Finding the pressure at which ZrHfSi2O8 (Amm2) reaches a chosen lattice parameter b

For ZrHfSi2O8 (Amm2), the question is what pressure gives a lattice parameter b of 6.0551 Å, within 0.0040 Å. Runs at different settings were calculated in VASP with PBE+D3(BJ). Calculations can only be carried out at the following settings: 0, 1.5, 3 and 6 GPa.

The value at 0 GPa, the first setting tried, is 6.0196 Å.

Since the first result was too low and it came from the setting at the very end of the range, the search had to move in the only direction left. This led to 3 GPa, which gave 6.0529 Å.

The result is within the tolerance, so the search is complete after two runs.